At what thickness of a film with (010) faces does TaW (Cmmm) reach a mean nearest-neighbour distance of 2.772 Å, within 0.002 Å? Calculations with MACE-MPA-0 in MACE 0.3.16 can answer that, as follows. The set of settings is fixed at 4.6, 9.3, 13.9 and 18.5 Å, and runs outside that set are not possible.

The first calculation is at 4.6 Å and yields 2.708 Å. At an end of the range, the first value was too low. There is nothing further out to try, so the search steps inward to 9.3 Å, where the value is 2.761 Å. The change was in the right direction, only too small. Continuing to 18.5 Å gives 2.776 Å. The results at 9.3 Å and 18.5 Å bracket the target. A run at 13.9 Å, in between, gives 2.771 Å. That is within tolerance of the target, so the search stops here.